The question is which of 11 crystals of two elements reaches a minimum direct gap of 4.4 eV, with a tolerance of 0.1 eV. PBEsol calculations in Elk test one candidate at a time. The structures used here had earlier been relaxed with LDA. The table gives the mean atomic mass, already known, for every candidate.

| candidate | structure | mean atomic mass (u) |
|---|---|---|
| MgTe | zinc blende | 75.95 |
| ZnTe | zinc blende | 96.49 |
| AlN | wurtzite | 20.49 |
| ZrO2 | fluorite | 41.07 |
| SiGe | zinc blende | 50.36 |
| InN | rock salt | 64.41 |
| ZrO2 | P4_2/nmc | 41.07 |
| GaP | zinc blende | 50.35 |
| GaP | R-3m | 50.35 |
| AgCl | rock salt | 71.66 |
| SiGe | R-3m | 50.36 |

For crystals of two elements, earlier results show that the minimum direct gap is mostly smaller when the mean atomic mass is higher, so the next candidate is chosen with that in mind.

First up is ZrO2 (fluorite), with a result of 3.8 eV.

That lies below the target. Choosing a lower mean atomic mass leads to AlN, at 20.49 u, which gives 4.4 eV.

This crystal meets the target within the tolerance, which ends the search.